**Finding the biaxial strain in the (110) plane at which CdGeP2 (I-42d) reaches a set refractive index at 589 nm**

Problem: at which biaxial strain in the (110) plane does the refractive index at 589 nm of CdGeP2 (I-42d) reach 4.199, within 0.020? Calculations with LDA in VASP answer this. The crystal structures were relaxed beforehand with another method, HSE06. Only the following settings are available: 0, +0.8, +1.6 and +2.4 %.

The first run, at 0 %, gives 4.289. At the outermost setting the value was already too high. The remaining settings therefore all lie on one side, and +0.8 % comes next, giving 4.205. This is within the tolerance, so the search ends here.